Density of ReO3 (ReO3 type) and the biaxial strain in the (110) plane required for a given value

The task is to find the biaxial strain in the (110) plane at which ReO3 (ReO3 type) has a density of 7.15 g/cm³, to within 0.01 g/cm³. The answer is sought through PBEsol calculations in VASP 6.6.1. Results can be obtained at 0, +0.5, +1 and +1.5 % and at no other setting.

At 0 %, the starting point, the result is 7.27 g/cm³. It is known that stretching a crystal usually lowers its density. With the current value too high, the appropriate next setting is therefore +0.5 %, giving 7.23 g/cm³. A straight line through the last two runs reaches the target at about +1.50 %. The nearest available setting, +1.5 %, gives 7.15 g/cm³. This falls within the tolerance of the target, so the search ends.